The question is which biaxial strain in the (100) plane gives ZrHf2TiN4 (C2/m) a strain normal to the plane of 1.2 %, with a tolerance of 0.3 %. Runs with PET-MAD-S 1.6 in UPET 0.3.1 settle it. The setting must come from the list -3, -1.5, +1.5 and +3 %, as these are the only values at which a run is possible.

The search opens with a run at +1.5 %. It yields -1.3 %. The value so far is too low. Since a crystal that is stretched in a plane usually gets thinner across it, the next run moves to -3 %, which gives 2.7 %. The last two runs, joined by a straight line, point to roughly -1.3 %. We choose -1.5 %, the nearest available setting, and find 1.3 %. This meets the target 1.2 % within the tolerance and ends the search after three runs.